### Searching crystals of space group R3m for a crystal with a target Debye temperature

Goal: a Debye temperature of 573 K (tolerance 20 K) among 11 crystals of space group R3m. Method: PET-OMAD-S in UPET 0.3.1, one candidate per run. The table below gives the volume per atom of each candidate, taken from earlier calculations.

| candidate | volume per atom (Å³) |
|---|---|
| GeSnTeSe | 26.312 |
| Si3Ge | 20.599 |
| LuYBiAs | 26.294 |
| Cd2Pb3Te2S3 | 26.016 |
| MoSiC2 | 11.429 |
| ZrMoCN | 11.022 |
| MgCd3SeS3 | 24.979 |
| Rb2IBrO6 | 18.116 |
| ZrVWC2 | 11.949 |
| Mg3Cd2Se2S3 | 24.773 |
| AlCdPS | 22.178 |

Among crystals of space group R3m, earlier results indicate that a larger volume per atom usually comes with a lower Debye temperature. This tells me which candidate to try.

Starting candidate: GeSnTeSe, result 217 K.

The result is below the target. Next came ZrVWC2, with a smaller volume per atom of 11.949 Å³, which gave 484 K.

To bring the value up, I picked ZrMoCN, with a smaller volume per atom (11.022 Å³), and got 632 K.

Linear estimate: volume per atom of about 11.392 Å³. Nearest remaining candidate: MoSiC2, 11.429 Å³. Result: 583 K.

This is the crystal the search was meant to find, and no further candidates need checking.